## Search for a given density of states near the Fermi level among crystals of space group P-6m2

The question addressed here is which of 11 crystals of space group P-6m2 has a density of states near the Fermi level of 0.981 states/eV per atom, within 0.030 states/eV per atom. The density of states near the Fermi level is calculated for one candidate at a time with r2SCAN+D3(BJ) in VASP. For each candidate the volume per atom is known from prior calculations, as set out below.

| candidate | volume per atom (Å³) |
|---|---|
| ZnSiN2 | 11.398 |
| TaAlSe4 | 22.138 |
| ZnAl2GeO6 | 10.252 |
| TiTaTe2S2 | 22.775 |
| NbTeS | 22.740 |
| TaSnS4 | 20.951 |
| TaTlSe4 | 24.193 |
| YTaSe4 | 24.837 |
| HfWS4 | 19.811 |
| HfWTe2Se2 | 24.807 |
| TiWSe2S2 | 19.763 |

The choice of candidates rests on earlier findings for crystals of space group P-6m2, according to which their volumes per atom and densities of states near the Fermi level mostly increase together.

The first candidate is NbTeS, and its density of states near the Fermi level comes out at 1.099 states/eV per atom. Since the value exceeds the target, the search turns to a crystal with a smaller volume per atom, namely TaAlSe4 (22.138 Å³). The result is 0.973 states/eV per atom. The value lies within the tolerance of the target, and the crystal sought has been identified after two runs.